MnFe2 (Fmmm): setting the Fermi velocity with the biaxial strain in the (001) plane

We want to find the biaxial strain in the (001) plane at which MnFe2 (Fmmm) has a Fermi velocity of 2.98 ×10⁵ m/s, give or take 0.01 ×10⁵ m/s. To find it, we run PBE calculations in SIESTA. The available settings are limited to -4.5, -3, -1.5 and 0 %.

Our first try is at -4.5 %, which gives 3.28 ×10⁵ m/s. The first run already used a setting at one end of the range, and its result came out too high. That leaves only the settings on one side, so the next run uses -3 %, which gives 3.19 ×10⁵ m/s. The last two runs, joined by a straight line, put the target at roughly +0.5 %. At 0 %, the closest setting to that, the result is 2.98 ×10⁵ m/s. The result falls within the tolerance, so the search is finished after three runs.